Using GPAW with PBEsol, we locate the biaxial strain in the (001) plane at which Ca2LaPC (P4mm) reaches a mean nearest-neighbour distance of 2.4703 Å to within 0.0010 Å. The available settings are limited to -1.5, -0.75, 0, +0.75 and +1.5 %.

The first run, at -0.75 %, gives 2.4657 Å. The current value is too low. Since stretching a crystal usually moves its atoms apart, the next run uses 0 % and gives 2.4708 Å. This value is within the tolerance, which ends the search. Interpolation between the runs gives about -0.074 % as the setting for exactly 2.4703 Å.